Here we look for the biaxial strain in the (001) plane at which the density of Co4NiPd3 (Amm2) equals 10.24 g/cm³, within 0.01 g/cm³, based on PET-OMat-S calculations in UPET 0.3.1. Runs are available only at the following settings: -3, -2, -1 and 0 %.

A first run at -3 % yields 10.32 g/cm³. So far the result is too high. It is known that stretching a crystal usually lowers its density, which points the search toward -2 %. That run gives 10.24 g/cm³. The result lies within the tolerance, and the search is finished.